The question addressed here is which biaxial strain in the (111) plane gives ScS (rock salt) a maximum zone-centre phonon frequency without LO shift of 295.54 cm⁻¹, with a tolerance of 2.00 cm⁻¹. The answer is obtained from PBE calculations in CP2K. Calculations are available only at the following settings: 0, +1.5, +3 and +4.5 %.

The first run, at 0 %, gives 307.86 cm⁻¹.
At the extreme setting used first, the computed value is too high. The remaining settings lie on a single side, and +1.5 % is taken next. It gives 299.31 cm⁻¹.
Since the previous step moved toward the target without reaching it, the setting is advanced to +3 %, where the result is 290.53 cm⁻¹.
The workflow reports no setting within the tolerance. The target of 295.54 cm⁻¹ falls between the results for the adjacent settings +1.5 % and +3 %. The smaller deviation occurs at +1.5 %, which gives 299.31 cm⁻¹, and a straight-line interpolation between the two results reaches the target at about +2.1 %.